Which of 11 crystals of space group Fm-3m that contain bromine has a band gap of 1.19 eV, within 0.09 eV? The band gap is calculated with PBE in GPAW, one candidate at a time. For all candidates the mean atomic mass is known beforehand. The table below gives it.

```
candidate   mean atomic mass (u)
CsTlBr3                    115.4
Rb2SeBr6                    81.0
Rb2ScAgBr6                  80.3
Rb2PtBr6                    93.9
Cs2ScInBr6                  90.5
Cs2GaAgBr6                  92.3
Cs2InCuBr6                  92.4
Cs2InAuBr6                 105.7
Cs2InAgBr6                  96.8
Tl3PBr6                    112.4
K2CuBiBr6                   83.0
```

Within crystals of space group Fm-3m that contain bromine, the band gap has mostly been smaller where the mean atomic mass is higher, according to earlier results. This rule, limited to crystals of space group Fm-3m that contain bromine, steers the choice of candidates.

The search starts with Cs2InAuBr6, which gives 0.00 eV. Because this is too low, we try Cs2ScInBr6, which has a lower mean atomic mass (90.5 u), and obtain 2.37 eV. A linear estimate through the last two results gives a mean atomic mass of about 98.1 u. Next is Cs2InAgBr6, with 96.8 u, the closest among the remaining candidates. The result is 0.22 eV. Joining the last two results by a straight line, the target falls at a mean atomic mass of roughly 94.0 u. Among those left, Rb2PtBr6 with 93.9 u is nearest, and its result is 1.24 eV. This is close enough to 1.19 eV, so this crystal is the answer to the search.